The question here is at which share of Te replaced by Se the lattice parameter c of AgInTe2 (I-42d) reaches 12.286 Å, within 0.040 Å. We answer it with calculations using PBEsol in VASP. Calculations are available only at the following settings: 0, 25, 50, 75 and 100 %.

The first run, at 75 %, gives 12.101 Å.

That is too low, and one run alone does not show which way to go, so a second run is made at 25 %. It gives 12.544 Å.

A straight line through the last two runs reaches the target at about 54 %. The nearest setting available is 50 %, which gives 12.307 Å.

That is close enough to the target of 12.286 Å, and the search ends after three runs.

The table below lists every run described above, in the order in which it was made.

```
share replaced (%)   c (Å)
75                  12.101
25                  12.544
50                  12.307
```